The aim is to find the strain along [110] under uniaxial stress at which the minimum direct gap of PbTiO3 (P4mm) reaches 3.451 eV, within 0.020 eV. This is determined with GLLB-SC calculations in GPAW. The geometries were taken from earlier relaxations with PBEsol. Runs are available at 0, +1.5, +3 and +4.5 % and at no intermediate or further settings.

The first run, at 0 %, gives 3.647 eV.

The first run used a setting at one end of the available range, and the result was too high. Only settings on one side are therefore left, and +1.5 % was run next. It gave 3.463 eV.

This meets the target within the tolerance. The search stops here, with two runs made in total.